**Search among sheets that contain sulfur for a target effective hole mass**

The question is which of 12 sheets that contain sulfur has an effective hole mass of 1.2 mₑ, within 0.1 mₑ. The effective hole mass is calculated with PBE+D3(BJ) in the unnamed plane-wave code, one candidate at a time. Known values of the minimum direct gap from earlier calculations are listed for all candidates.

```
candidate             form  minimum direct gap (eV)
WMoSe3S       single layer                    1.531
GeSnSe3S      single layer                    0.501
ZrHf2Te2S4    single layer                    1.077
InS               3 layers                    1.791
NbReMoS6      single layer                    1.322
SiSeS             2 layers                    1.206
Hg3AsSe3SI        2 layers                    1.250
CaBiS2F       single layer                    0.783
MoS2          single layer                    1.778
InBi2SbTe4S2  single layer                    0.853
Sb4Se3S3          2 layers                    0.402
Mo3TeSeS4         2 layers                    1.165
```

Earlier results cover sheets that contain sulfur. Within this group, the effective hole mass is mostly larger when the minimum direct gap is larger. This trend guides the next choice. Run 1: Hg3AsSe3SI. Result: 0.5 mₑ. The result falls short. The search moves to a larger minimum direct gap. The candidate is MoS2, at 1.778 eV. The result is 0.6 mₑ. The value lies below the target. So the next candidate should have a larger minimum direct gap. InS is chosen, at 1.791 eV. Its result is 1.3 mₑ. This crystal is the one sought. The search ends after three runs.